Finding the pressure that gives Mg3SnO (Pm-3m) the wanted volume per atom

Which pressure gives Mg3SnO (Pm-3m) a volume per atom of 15.1 Å³, within 0.1 Å³? Calculations with PBEsol in the unnamed plane-wave code settle this. The workflow accepts only -2, -1, 0, 0.7, 1.5, 3, 5, 7.5 and 10 GPa as settings, so the answer has to come from this list.

We begin with 1.5 GPa, which gives 16.1 Å³. So far the result is too high. We know that pressure lowers the volume per atom, so the next run uses 10 GPa and gives 14.8 Å³.

The linear estimate from the last two runs points to about 8.04 GPa, so we run the nearest setting, 7.5 GPa, and get 15.1 Å³. This meets the target of 15.1 Å³ within the tolerance, which ends the search after three runs.